Searching among sheets that contain tin for a chosen minimum direct gap

The question here is which of 16 sheets that contain tin has a minimum direct gap of 1.77 eV, to within 0.10 eV. I calculated the minimum direct gap of the candidates one after another with r2SCAN+rVV10, using the unnamed code. From earlier calculations, I compiled the mean nearest-neighbour distance of all candidates, as listed below.

| candidate | form | mean nearest-neighbour distance (Å) |
|---|---|---|
| SrSnO2 | single layer | 2.184 |
| SnSeS | 4 layers | 2.628 |
| ZrTiSnSe6 | 2 layers | 2.606 |
| Hf3SnSe2S6 | single layer | 2.567 |
| ZnGeSn2O4 | single layer | 2.001 |
| GeSnI2Br2 | single layer | 2.927 |
| Zr3SnS8 | 3 layers | 2.569 |
| SnTe | single layer | 2.895 |
| MgGeSn2O4 | single layer | 2.013 |
| SnPbO2 | single layer | 2.205 |
| Ge2SnSe3S3 | 3 layers | 2.495 |
| TiSnS4 | single layer | 2.472 |
| HfSn3S8 | 3 layers | 2.563 |
| SnPb3O4 | 2 layers | 2.243 |
| ZnSn2O3 | single layer | 2.099 |
| ZrSnS4 | single layer | 2.557 |

Earlier results for sheets that contain tin show that those with a larger mean nearest-neighbour distance mostly have a smaller minimum direct gap. I used this trend to guide the choice of candidates.

The search opened with Ge2SnSe3S3, which yielded 0.70 eV. The value falls short of the target. I therefore chose a candidate with a smaller mean nearest-neighbour distance, namely ZnSn2O3 (2.099 Å), and obtained 2.50 eV. A straight line through the last two results puts the target at a mean nearest-neighbour distance of about 2.260 Å. Of the remaining candidates, SnPb3O4 comes closest, at 2.243 Å, and it gave 1.78 eV. With this result inside the tolerance, I identified this crystal as the one sought.